A target volume per atom among crystals of space group Fm-3m

This search runs through 11 crystals of space group Fm-3m one by one. It stops at a volume per atom of 10.743 Å³, within 0.900 Å³. All calculations use PBEsol in VASP. For every candidate, the mean atomic mass is already known:

| candidate | mean atomic mass (u) |
|---|---|
| Zn2FeH6 | 21.41 |
| Ti2SnPbO6 | 51.76 |
| TiVF6 | 26.60 |
| CaLaNi2S6 | 48.87 |
| K2SnBr6 | 75.15 |
| Ba2ZrHfO6 | 64.04 |
| Ni3Sn | 73.70 |
| Cs2IrCl6 | 74.53 |
| Cs2LiMnF6 | 44.17 |
| Cs2NaLaBr6 | 90.71 |
| Sr2CrWO6 | 50.71 |

Among crystals of space group Fm-3m, a higher mean atomic mass mostly goes with a larger volume per atom. Earlier results show this. The choice of candidate follows it.

The first candidate is Cs2IrCl6. Its volume per atom comes out at 28.879 Å³. The result exceeds the target. So the search moves to a lower mean atomic mass, picking TiVF6 (26.60 u). The result is 14.493 Å³. That is too high. The next candidate has a lower mean atomic mass: Zn2FeH6, at 21.41 u. It gives 6.525 Å³. The target of 10.743 Å³ was not reached. The results point to a mean atomic mass between 21.41 u and 26.60 u for the wanted crystal. This follows from the rule that guided the search. No untried candidate has a mean atomic mass in that window. The best result was 14.493 Å³, for TiVF6.